For AlGa3In2As6 (Cm), we need the share of As replaced by Sb at which its lattice parameter b comes to 4.417 Å within 0.020 Å. We find it with r2SCAN runs in VASP 6.6.1. Runs can only be done at 0, 33.3, 50, 83.3 and 100 %.

Starting at 83.3 %, the calculation yields 4.372 Å. Since the result falls short and a single run cannot show the direction, we probe 100 %. The result is 4.426 Å. Since this falls within the tolerance, no further run is needed.